Among 16 crystals of space group P-6m2, one with a minimum direct gap of 2.310 eV (within 0.070 eV) is sought. Candidates are calculated one after the other with LDA in SIESTA 5.4.2.

Values of volume per atom known from earlier calculations are listed below for each candidate:

```
candidate  volume per atom (Å³)
GaSe                       23.8
WMo2S6                     17.4
W3MoS8                     16.9
BaLiAs                     25.6
MoSeS                      18.3
Pb6TeSe5                   35.4
Y2GaInO6                   12.9
Mg5CdO6                    11.8
NaZnCO3F                   10.7
LiBiO2                     15.5
WMo3Te8                    24.5
WMoS4                      16.9
WMo3Se8                    19.6
Al2CuAgO4                  10.2
GaTe                       29.3
CdZnS2                     20.9
```

For crystals of space group P-6m2, earlier results show that a larger volume per atom mostly goes with a smaller minimum direct gap. This was used to guide the choice.

1. The search begins with WMo3Te8. Its minimum direct gap comes out as 1.007 eV.
2. As the result is below the target, NaZnCO3F was chosen next for its smaller volume per atom (10.7 Å³). This gives 2.315 eV.

The search therefore stops here, since this is the crystal that was sought.